Using MACE 0.3.16 with MACE-MPA-0, we search for the share of Mg replaced by Ni at which the volume per atom of MgTe (NiAs type) equals 20.0 Å³ to within 0.4 Å³. We are restricted here to a fixed set of settings, namely 0, 33.3, 66.7, 83.3 and 100 %.

At 66.7 %, the first calculation yields 21.2 Å³.

We are too high so far, but one point alone does not show the direction. A run at 83.3 % gives 19.9 Å³.

Since this falls within the tolerance, the search ends after two runs.